For ZrO2 (P4_2/nmc), the share of Zr replaced by Sn is sought at which the lattice parameter c equals 5.3288 Å, with a tolerance of 0.0070 Å. The values are obtained from calculations with MS-PBEl in VASP. The set of permitted settings comprises 0, 25, 50, 75 and 100 % and nothing beyond these.

The first run, at 0 %, gives 5.2965 Å.

A result below the target at the outermost setting leaves only one direction open for the search. The calculation proceeds to 25 %, which gives 5.3269 Å.

This result meets the target of 5.3288 Å: at 25 %, the value is 5.3269 Å. The search required two runs in total.